The band gap of crystals that contain indium: a search for a target value

Which of 12 crystals that contain indium has a band gap of 1.85 eV, within 0.06 eV? To find out, the band gap is calculated for one candidate at a time with PW91 in SIESTA 5.4.2. Before these calculations, the crystal structures had been relaxed with a different method, namely PBE.

Each candidate's mean atomic mass, known beforehand, appears in the table that follows.

| candidate | structure | mean atomic mass (u) |
|---|---|---|
| AlGaIn2O6 | R3 | 42.23 |
| ScGa3In2N6 | Cm | 47.32 |
| InCuO2 | P3m1 | 52.59 |
| AlGaIn2P4 | Pc | 56.28 |
| GaIn3P4 | Cm | 67.26 |
| GaInO3 | R-3 | 46.51 |
| AlGa5In2N8 | P3m1 | 44.83 |
| InAs | zinc blende | 94.87 |
| GaIn2As3 | Cc | 87.35 |
| InBi | zinc blende | 161.90 |
| GaInO3 | R32 | 46.51 |
| AlInAsP | Pm | 61.92 |

For crystals that contain indium, earlier results suggest that the mean atomic mass and the band gap tend to move in opposite directions: a higher mean atomic mass mostly comes with a smaller band gap. This guides the choice of candidates. The search begins with GaInO3 (R-3), which yields 1.38 eV. Because the last value is too low, the next candidate should have a lower mean atomic mass. AlGaIn2O6, at 42.23 u, is chosen and yields 1.89 eV. This crystal is therefore the one the search was looking for.